The maximum atomic spin moment of crystals of space group P4mm: a search for a given value

To identify which of 8 crystals of space group P4mm reaches a maximum atomic spin moment of 2.25 μB within 0.09 μB, the maximum atomic spin moment is calculated candidate by candidate with LDA as implemented in CP2K. The geometries used here had been obtained beforehand by relaxation with PBE. The following table lists the candidates together with their density of states near the Fermi level, taken from earlier calculations.

```
candidate,DOS within 0.2 eV of the Fermi level (states/eV per atom)
Mn2Al2GaGe,0.362
MnBiO3,0.155
Mn3GaFe3Ge,0.928
TiAlNiCu,0.926
Sc2V2SiGe,1.128
VBiO3,0.460
Co2SeI2O,0.944
V2SeI2O,0.992
```

Among crystals of space group P4mm, a higher density of states near the Fermi level has been found in earlier results to go mostly with a smaller maximum atomic spin moment, and the selection was guided accordingly.

The first candidate is TiAlNiCu, for which a maximum atomic spin moment of 0.00 μB is obtained. To raise the result, a crystal with a lower density of states near the Fermi level is selected: MnBiO3 (0.155 states/eV per atom). Its calculation yields 3.82 μB. A straight-line estimate through the latest two results gives a density of states near the Fermi level of about 0.472 states/eV per atom. Of the candidates not yet calculated, VBiO3 lies nearest, at 0.460 states/eV per atom, and yields 1.79 μB. Linear estimation based on the previous two results points to a density of states near the Fermi level of about 0.391 states/eV per atom. Accordingly, Mn2Al2GaGe, with 0.362 states/eV per atom, is calculated next, giving 2.24 μB. The target of 2.25 μB is reached within the tolerance, and the search was completed after four runs with this crystal.